# Ag3AsSe3 (R3c): finding the biaxial strain in the (0001) plane that gives the wanted band gap

At which biaxial strain in the (0001) plane does the band gap of Ag3AsSe3 (R3c) reach 0.75 eV, within 0.01 eV? I answered this with PBE calculations in the unnamed code. I have -3, -2, -1 and 0 % to choose from when setting up runs, and nothing in between.

At 0 % the result is 0.83 eV. Since the starting setting was already an extreme one and the result was too high, I could only move in one direction. The next run, with −2 %, gives 0.67 eV. By a straight line through the two latest results the target lies at about −1.0 %. At −1 %, the closest available, I get 0.75 eV. This meets the target of 0.75 eV within the tolerance, and I stopped after three runs.